Target: density of Si4Ge3SnC2 (Cm) equal to 4.37 g/cm³, tolerance 0.01 g/cm³. Variable: biaxial strain in the (001) plane. Method: GFN1-xTB. Program: tblite 0.8.0. Runs are available only at the following settings: -2, -1, 0, +1 and +2 %.

Starting at 0 %, the result is 4.32 g/cm³. As stretching a crystal usually lowers its density, a value that is too low indicates on which side to continue. The next run uses -2 % and yields 4.41 g/cm³. The last two results, joined by a straight line, put the target near -1.1 %. The run is made at -1 %, the closest available setting, and gives 4.37 g/cm³. The search is terminated: the tolerance is satisfied after three runs.

The table records each run in the sequence in which it was performed.

\begin{tabular}{lr}
\hline
strain (\%) & density (g/cm³) \\
\hline
0 & 4.32 \\
-2 & 4.41 \\
-1 & 4.37 \\
\hline
\end{tabular}